# A target band gap and where to find it among crystals of space group P-4m2

Among 9 crystals of space group P-4m2, one is sought whose band gap is 4.518 eV within 0.200 eV. Calculations with mBEEF in VASP 6.6.1 are run on one candidate after another. For guidance, here is the known mean atomic mass of each candidate.

| candidate | mean atomic mass (u) |
|---|---|
| GaAlP2 | 40 |
| TiAl2W5 | 128 |
| GaAlAs2 | 62 |
| Na4InBH8Cl2O8 | 18 |
| SiGe3 | 61 |
| Ca2SeS | 48 |
| TaAl2W5 | 144 |
| InBN2 | 38 |
| Al2CO | 20 |

Earlier results for crystals of space group P-4m2 show that those with a higher mean atomic mass mostly have a smaller band gap. We use this to choose the next candidate. Candidate one is GaAlAs2, which gives 1.529 eV. The value falls short, so we pick Na4InBH8Cl2O8, with a lower mean atomic mass of 18 u. Its result is 4.416 eV. That matches 4.518 eV within the tolerance, so this is our crystal.